### Tuning the volume per atom of La5Si5I3 (C2/m) by biaxial strain in the (001) plane

To find the biaxial strain in the (001) plane that brings the volume per atom of La5Si5I3 (C2/m) to 27.360 Å³ (within 0.040 Å³), a series of PBEsol calculations was run in the unnamed plane-wave code. Only the following settings can be checked: -3, -2, -1 and 0 %.

The first run, at 0 %, gives 28.236 Å³. The value so far is too high. Since stretching a crystal usually gives it more volume, the next run moves to −1 %, which gives 27.930 Å³. The next setting comes from a straight line through the last two runs, which hits the target at roughly −2.9 %. Nearest available is −3 %, with 27.341 Å³. The result meets the target (27.360 Å³) within tolerance. Search complete.